Let's find which of 11 crystals of space group Im-3 that contain oxygen reaches a volume per atom of 10.44 Å³, within 0.04 Å³. The volume per atom of each candidate comes from PBE+U in VASP, one at a time.

What we already know for every candidate is the mean atomic mass, listed here.

| candidate | mean atomic mass (u) |
|---|---|
| CaCr7O12 | 29.80 |
| YAl4Ni3O12 | 28.25 |
| CaCr3Ni4O12 | 31.14 |
| CaV3Rh4O12 | 39.83 |
| BaV4Ag3O12 | 42.83 |
| BaCr7O12 | 34.66 |
| Mn3Cr4AgO12 | 33.63 |
| SrCr7O12 | 32.18 |
| MgCr7O12 | 29.01 |
| YFe4Co3O12 | 34.05 |
| BaMn4Cu3O12 | 36.99 |

For crystals of space group Im-3 that contain oxygen, the mean atomic mass and the volume per atom have mostly risen together in earlier results: a higher mean atomic mass, a larger volume per atom. That tells us where to look next.

1. First we calculate MgCr7O12. The result is 10.31 Å³.
2. The result is below the target, so we pick a crystal with a higher mean atomic mass, namely CaCr7O12 at 29.80 u, and get 10.43 Å³.

Since the result is within the tolerance of the target value, this is the crystal we wanted.